## Picking one of the crystals with the zinc-blende structure that contain copper by its lattice parameter a

In this exercise we look among 8 crystals with the zinc-blende structure that contain copper for one with a lattice parameter a of 5.818 Å, within 0.030 Å. The lattice parameter a is calculated for one candidate at a time with PBE in VASP. The mean atomic mass of every candidate is known in advance and is given in the following table.

```
candidate	mean atomic mass (u)
CuW	124
CdCu	88
CuI	95
CuP	47
CuCl	49
ZrCu	77
CuSi	46
CuO	40
```

The choice of candidates is guided by earlier results for crystals with the zinc-blende structure that contain copper, in which a higher mean atomic mass mostly comes with a larger lattice parameter a.

We start with CdCu, whose lattice parameter a comes out as 5.994 Å. Too high. A crystal with a lower mean atomic mass should bring us closer, so we try ZrCu with 77 u, which gives 5.830 Å. With this result the search is over, because this crystal is the one being sought.